**Adjusting biaxial strain in the (11-20) plane to reach a chosen strain normal to the plane for Mg2ZnCdO4 (P3m1)**

Runs with WC in SIESTA 5.4.2 are used to pin down the biaxial strain in the (11-20) plane at which the strain normal to the plane of Mg2ZnCdO4 (P3m1) equals 1.1 %, to within 0.2 %. For reference, the available settings are -2, -1, +1 and +2 %, and no others.

We begin at +2 %, which gives -2.3 %. Current result too low. Physically, a crystal that is stretched in a plane usually gets thinner across it. That points towards +1 %, which returns -1.2 %. On a straight line through the last two results, the target would lie at about -1.1 %. The nearest setting to hand is -1 %. It gives 1.2 %. That is near enough to 1.1 %. Search finished after three runs.